Which of 10 sheets that contain hafnium reaches a work function of 4.788 eV, within 0.040 eV? Candidates are calculated one after another with PBE+D3(BJ) in GPAW 26.7.0. Earlier calculations provide the following mean nearest-neighbour distances for the candidates.

```
candidate            form  mean nearest-neighbour distance (Å)
Hf3Te2Se3S       2 layers                                2.659
HfTeS        single layer                                2.668
HfTaSe4      single layer                                2.620
HfTe5            2 layers                                2.893
HfTe2            3 layers                                2.872
Hf3Te2Se2S2      2 layers                                2.628
Hf3SnSe8         2 layers                                2.681
Hf3TaSe7S    single layer                                2.590
HfSnSe2S2    single layer                                2.612
Hf2TiSe6         2 layers                                2.596
```

Among sheets that contain hafnium, a larger mean nearest-neighbour distance has mostly gone with a smaller work function in earlier results. The search uses this to choose candidates.

1. The first candidate is Hf3TaSe7S, with a work function of 4.972 eV.
2. To bring the value down, Hf3Te2Se2S2 (mean nearest-neighbour distance 2.628 Å, so larger) is tried: 4.921 eV.
3. The result is above target. Next is Hf3Te2Se3S, with a larger mean nearest-neighbour distance of 2.659 Å, giving 4.918 eV.
4. HfTeS follows, chosen for its larger mean nearest-neighbour distance of 2.668 Å. Result: 4.886 eV.
5. The value is too high. HfTe2, whose mean nearest-neighbour distance is larger at 2.872 Å, gives 4.749 eV.

That meets the target within the tolerance. This crystal is the one sought, and the search ends here.